## Screening films that contain gallium by ionisation energy

Among 9 films that contain gallium, we look for one whose ionisation energy is 5.196 eV, to within 0.030 eV. Each candidate is calculated in turn with PBE, using Quantum ESPRESSO. Earlier calculations give the band gap of every candidate. These values are collected in the following table.

```
candidate         crystal structure                    film  band gap (eV)
Ga4InAs5(11-20)                 R3m                   8.3 Å          1.034
Al2GaAs3(100)                     –  8 Å, As at the surface          1.142
GaAl3N4(11-20)                 P3m1                   7.9 Å          2.328
Ga4As3P(010)                     Cm                   6.0 Å          0.383
GaBPN(11-20)                    R3m                   8.0 Å          0.877
ScGaIn2O6(11-20)              P-6m2                   6.9 Å          1.575
Ga2In3As4P(100)                Imm2                   6.3 Å          0.393
AlGa2N3(010)                   Imm2                   9.5 Å          1.970
Al2GaP2N(100)                 I-4m2                   7.3 Å          0.852
```

Among films that contain gallium, a larger band gap has mostly gone together with a higher ionisation energy in earlier results, and the search makes use of this.

1. First we calculate Ga4As3P(010), which gives 5.099 eV.
2. Since the value is too low, the next candidate is Ga2In3As4P(100), with a larger band gap of 0.393 eV. Its result is 4.911 eV.
3. Contrary to the rule of thumb, Ga2In3As4P(100) lies further from the target. Evidently the band gap is not the whole story, and we continue. To bring the value up, we move to a larger band gap and take GaBPN(11-20), at 0.877 eV. The calculation gives 5.191 eV.

This crystal is therefore the one we were looking for.